Target: a volume per atom of 16.205 Å³ for CaF2 (rutile), give or take 0.040 Å³. The setting to find is the biaxial strain in the (001) plane. Calculations are done with r2SCAN in VASP. The available settings are 0, +1.2, +2.4 and +3.6 %. There are no runs at any other setting.

The first calculation, at 0 %, yields 15.940 Å³. We know that stretching a crystal usually gives it more volume. With the current value too low, that points to +1.2 %, and the run there gives 16.180 Å³. Inside the tolerance. The search finishes after two runs.